# Biaxial strain in the (0001) plane required for a given band gap of Li2TaNbO6 (R3)

For Li2TaNbO6 (R3), the biaxial strain in the (0001) plane is varied until the band gap equals 5.730 eV within 0.005 eV. Each run uses PBEsol0 in VASP. Before these calculations, all structures had been relaxed with PBEsol. Only the settings -1.6, -0.8, 0, +0.8 and +1.6 % are accessible to the calculations.

The first run, at −1.6 %, gives 5.774 eV. The first run used the outermost setting and gave a value that is too high. Only settings on one side remain, so the next run uses −0.8 %. It gives 5.753 eV. A straight line through the two latest results gives about +0.08 %. The nearest setting that can be used is 0 %. It gives 5.727 eV. The result matches 5.730 eV within the tolerance. The search ends here.